For ZnCd3Se3S (Cm), the task is to tune the biaxial strain in the (001) plane until the density is 5.28 g/cm³ to within 0.01 g/cm³. The calculations were done with PBEsol in VASP. For reference, the setup only allows runs at 0, +1, +2 and +3 %.

The first setting tried is +1 %, which gives 5.36 g/cm³. As the value is too high and stretching a crystal usually lowers its density, the search shifts to +3 %. That run gave 5.28 g/cm³. That sits within the tolerance of the target, so no further runs are needed. Total: two runs.